## Biaxial strain in the (0001) plane as a control parameter for the mean nearest-neighbour distance of PtRu4 (P-3m1)

Calculations at the r2SCAN level with VASP were used to find the biaxial strain in the (0001) plane for which the mean nearest-neighbour distance of PtRu4 (P-3m1) equals 2.6286 Å to within 0.0010 Å. Runs can be performed only at the settings -3, -2, -1 and 0 %, and no intermediate values are accessible.

A value of 2.6395 Å resulted from the initial run at 0 %. The value obtained so far was too high. Since stretching a crystal usually moves its atoms apart, the search moved to -2 %, which gave 2.6284 Å.

With this value, the target is reproduced within the tolerance, and the search was terminated. Exactly 2.6286 Å would be reached at approximately -1.96 %, as estimated by interpolation between the runs.